Target change in volume per atom of Ti4Co7Ge6 (Im-3m): determination of the pressure

The pressure is sought at which Ti4Co7Ge6 (Im-3m) has a change in volume per atom of -3.19 % within 0.20 %. Each run is a PBEsol calculation in VASP. Calculations are available only at 2, 4, 6 and 8 GPa.

At 2 GPa, the first result is -0.99 %. Since the first run, at an extreme setting, came out too high, only the settings on one side remain. Setting 4 GPa follows and gives -1.95 %. A linear estimate from the last two runs puts the target near 6.6 GPa. The closest setting available is 6 GPa, which gives -2.86 %. The last step fell short in the right direction, so 8 GPa, further on, comes next: -3.72 %. The search ends without a match. Settings 6 GPa and 8 GPa are neighbours whose results bracket -3.19 %, yet both fall outside the tolerance. Closest is 6 GPa, at -2.86 %, and a straight line between the two results meets the target near 6.8 GPa.

The runs above are tabulated in the order made.

| pressure (GPa) | change in volume (%) |
|---|---|
| 2 | -0.99 |
| 4 | -1.95 |
| 6 | -2.86 |
| 8 | -3.72 |